# Searching among films that contain tungsten for a crystal with a chosen net spin moment per atom

Target for this search: a net spin moment per atom of 0.832 μB, within 0.030 μB, among 12 films that contain tungsten. Candidates are calculated in turn with PBE in Quantum ESPRESSO. Each candidate's density of states near the Fermi level, taken from earlier calculations, appears in the following table.

| candidate | crystal structure | film | DOS within 0.2 eV of the Fermi level (states/eV per atom) |
|---|---|---|---|
| Fe2W3(110) | – | 11 Å, Fe at the surface | 0.87 |
| VWO4(100) | Cmmm | 6.6 Å | 0.30 |
| VWMoSi2Ge(100) | – | 8 Å, V at the surface | 0.78 |
| Fe3Co5W2(010) | – | 10 Å, W at the surface | 1.20 |
| Ta3V2W5(100) | – | 8 Å, V at the surface | 1.16 |
| TiWO4(100) | Imm2 | 6.0 Å | 0.37 |
| Fe2Ni2W(0001) | – | 8 Å, W at the surface | 1.15 |
| Co3W(0001) | P6_3/mmc | 6.1 Å | 1.02 |
| FeW3(111) | – | 7 Å, Fe at the surface | 0.93 |
| MnReW2(010) | – | 9 Å, Mn at the surface | 0.97 |
| TaVWSi6(001) | – | 13 Å, V at the surface | 0.59 |
| FeWMo(001) | – | 13 Å, W at the surface | 0.86 |

Earlier results for films that contain tungsten show that those with a higher density of states near the Fermi level mostly have a larger net spin moment per atom. This guides the choice among the candidates.

Starting with TiWO4(100), the calculation gives 0.105 μB. Too low. Next is FeW3(111), whose density of states near the Fermi level of 0.93 states/eV per atom is higher, with a result of 0.566 μB. Since the result is too low, Fe2Ni2W(0001) is chosen next for its higher density of states near the Fermi level of 1.15 states/eV per atom, and it gives 0.814 μB. Here the result is within the tolerance around the target 0.832 μB, so this is the crystal sought.